# Identifying crystals that contain zirconium with a target maximum zone-centre phonon frequency without LO shift

This study searches 10 crystals that contain zirconium for a maximum zone-centre phonon frequency without LO shift of 660.9 cm⁻¹ within 10.0 cm⁻¹. Each candidate is evaluated in turn with PET-OMat-S as implemented in UPET 0.3.1.

The table below gives the volume per atom of each candidate, taken from previous calculations.

```
candidate     structure  volume per atom (Å³)
Zr5TaSi2C4        P-3m1                 14.81
ZrHf2TiN4            Cm                 11.34
MgZrTlAg          F-43m                 21.18
Zr5HfN6           P-6m2                 12.08
ZrHfMo4N6          P3m1                 10.73
Zr2Ti2Pt3Si5         C2                 16.34
Zr2NbWC4           C2/m                 11.85
ZrTi6C2N5            Cm                 10.21
Zr2TiNbN4        P4/mmm                 11.30
Zr2TaSiC2          P3m1                 14.40
```

Among crystals that contain zirconium, previous calculations show that a larger volume per atom generally accompanies a lower maximum zone-centre phonon frequency without LO shift. The selection is informed by this correlation.

The search starts with Zr2TaSiC2, yielding 623.6 cm⁻¹.

The result is below the target, so Zr5HfN6, with a smaller volume per atom of 12.08 Å³, is calculated next and gives 620.1 cm⁻¹.

For Zr5HfN6, the value departed from the target rather than approaching it, which shows that the volume per atom is not the sole factor. Further candidates are considered. With the value too low, a smaller volume per atom is sought, and Zr2TiNbN4 (11.30 Å³) is selected. It returns 507.9 cm⁻¹.

Zr2TiNbN4 does not follow the expected trend, as its result lies further from the target. Evidently the volume per atom is not decisive on its own, and further candidates are calculated. Since the result lies below the target, the next candidate should have a smaller volume per atom. The choice is ZrTi6C2N5 (10.21 Å³), giving 669.4 cm⁻¹.

The target is reproduced within the tolerance, and this crystal is accordingly selected.